Screening films that contain gallium for a target minimum direct gap

Among 9 films that contain gallium, we want one with a minimum direct gap of 2.729 eV, accepting a deviation of up to 0.080 eV. The candidates are run one by one with r2SCAN in VASP 6.6.1.

We start from the mean nearest-neighbour distance of each candidate, which earlier calculations provide:

```
candidate        crystal structure    film  mean nearest-neighbour distance (Å)
GaIn2Sb3(010)                 Imm2   6.8 Å                                2.748
GaInP2(11-20)                  R3m   8.0 Å                                2.386
Ga2SbP(11-20)                 P3m1   6.1 Å                                2.410
GaIn2SbAs2(010)                 Cm   6.4 Å                                2.556
AlGaInP3(010)                   Cm   5.9 Å                                2.366
Ga3Sb2As(100)                I-4m2   8.5 Å                                2.547
GaAlN2(100)                 Pca2_1  13.6 Å                                1.860
Al2Ga3Sb5(100)                Imm2   6.5 Å                                2.656
LiGaSe2(110)                 I-42d   4.2 Å                                2.468
```

For films that contain gallium, previous results suggest that the mean nearest-neighbour distance and the minimum direct gap tend to move in opposite directions: a larger mean nearest-neighbour distance mostly means a smaller minimum direct gap. The search makes use of this.

For the first candidate, AlGaInP3(010), the result is 1.113 eV. Since the value is too low, we picked GaAlN2(100), which has a smaller mean nearest-neighbour distance of 1.860 Å. The result is 2.736 eV. With this value inside the tolerance, the search is complete and this crystal is the answer.